## Tuning the density of NaBr (rock salt) through the pressure

The density of NaBr (rock salt) depends on the pressure. We look for the pressure that gives 3.37 g/cm³, within 0.04 g/cm³. For this we run PBE calculations in VASP. The calculations can be done only at 0, 2, 4, 6 and 8 GPa.

At 8 GPa, the first run gives 3.95 g/cm³. The last result was too high. The next step follows from the fact that pressure raises the density. We therefore try 4 GPa. The run gives 3.61 g/cm³. By a straight line through the last two points, the target lies at about 1.2 GPa. We run at 2 GPa, the nearest setting. This gives 3.40 g/cm³. This value is close enough to the target. No further runs are needed.